# Finding the biaxial strain in the (001) plane that gives Cs2CdPbBr6 (Fm-3m) the in-plane stress I want

To find the biaxial strain in the (001) plane at which Cs2CdPbBr6 (Fm-3m) has an in-plane stress of 0.78 GPa (within 0.09 GPa), I ran a series of PBEsol calculations with GPAW 26.7.0. Keep in mind that the available settings are limited to -2, -1, +1 and +2 %.

The first run, at -2 %, gives -1.29 GPa. The value so far is too low, and since more stretching needs more tensile stress, the next setting to try is -1 %, which gives -0.60 GPa. From a straight line through the last two runs, the target should be met at around +1.0 %. The closest setting is +1 %, and it gives 0.52 GPa. Continuing in the same direction to +2 %, since the previous step did not go far enough, gives 0.98 GPa. The search ends without a match. Between +1 % and +2 %, two adjacent settings, the result passes through 0.78 GPa, but neither falls within the tolerance. The nearer of the two is +2 %, giving 0.98 GPa, and a linear estimate places the target near +1.6 %.